For WTe2 (single layer), the strain along a shortest lattice vector under uniaxial stress is adjusted until the calculated electron affinity lies within 0.02 eV of 3.53 eV. All runs use SCAN in GPAW. Runs can be performed at -3, -1.5, 0, +1.5 and +3 %, and at no other setting.

The first run, at 0 %, gives 3.63 eV.

Result above target, direction unknown. Second run at +3 %: 3.82 eV.

A straight line through the two most recent runs puts the target at roughly -1.6 %. The next run uses -1.5 %, the closest possible setting, and yields 3.52 eV.

The tolerance is met, and no further runs are needed. The search took three runs.